The question was at which pressure the mean nearest-neighbour distance of TiTaMo6 (P4/mmm) would reach 2.716 Å, within 0.001 Å, and we answered it with rSCAN calculations in VASP 6.6.1. Only the settings 0, 1.5, 3 and 6 GPa are admissible for the calculations.

To begin with we ran at 0 GPa, and the result was 2.738 Å. At this point the value was too high. We knew that pressure usually brings the atoms closer together, so we moved to 3 GPa, which gave 2.727 Å. Going by a straight line through the two latest results, the target sat at roughly 6.0 GPa. The closest setting on offer was 6 GPa, which came out at 2.716 Å. That fell inside the tolerance, and we were done after three runs.

To keep track, we put all of those runs into one table, in the order we ran them.

```
pressure (GPa)	mean nearest-neighbour distance (Å)
0	2.738
3	2.727
6	2.716
```